### Biaxial strain in the (0001) plane needed for a given effective hole mass of WSeS (P6_3mc)

This search looks for the biaxial strain in the (0001) plane at which WSeS (P6_3mc) has an effective hole mass of 0.76 mₑ, within 0.01 mₑ. Each run uses GFN1-xTB in tblite 0.8.0. Runs are available only at -1, 0, +1 and +2 %.

The search starts at 0 %. The result is 0.70 mₑ.

The value falls short of the target. With only one run the direction is unclear. At +2 %, the second run gives 0.62 mₑ.

A linear estimate from the last two runs puts the target near -1.5 %. The closest setting is -1 %, which gives 0.75 mₑ.

The search finished after three runs. The last result is within the tolerance.